# Solution: choosing one of the crystals of three elements by its formation energy

I want to find, among 10 crystals of three elements, one with a formation energy of -1.178 eV/atom within 0.090 eV/atom. Each candidate is calculated separately with SevenNet-0+D3(BJ) in SevenNet. Earlier calculations give the volume per atom of each candidate, as listed below.

| candidate | structure | volume per atom (Å³) |
|---|---|---|
| LaInO3 | Pnma | 14.201 |
| W4Te3S5 | Pm | 20.209 |
| K2SiO3 | Cmcm | 14.033 |
| RbKS | P4/nmm | 32.979 |
| MgSnN2 | P3m1 | 14.062 |
| AlAuF4 | Cmmm | 14.320 |
| ZrHf4S10 | C2/m | 21.509 |
| LaScO3 | P3m1 | 13.812 |
| Mg2SiO4 | P-3m1 | 10.452 |
| AlGa3O6 | R3 | 9.563 |

In earlier results for crystals of three elements, the formation energy is mostly higher when the volume per atom is larger. This tells me which candidate to try.

The first candidate is LaScO3. Its formation energy is -3.469 eV/atom.

The value is too low, so the next candidate is RbKS, with a larger volume per atom of 32.979 Å³. It yields -1.154 eV/atom.

This crystal meets the requirement, and the search ends.